### Searching over the biaxial strain in its plane for a target band gap in GeSb2Te4 (single layer)

We look for the biaxial strain in its plane that brings the band gap of GeSb2Te4 (single layer) to 0.348 eV, with a tolerance of 0.010 eV, using r2SCAN calculations in VASP. The set of available settings is limited to 0, +1, +2 and +3 %.

At +3 %, the first calculation gives 0.242 eV. At the extreme setting the value is too low. With no setting further out to try, the search has to continue on the opposite side, and +2 % is the next candidate. Its result is 0.343 eV. As this falls within the tolerance, we stop the search, having made two runs in total.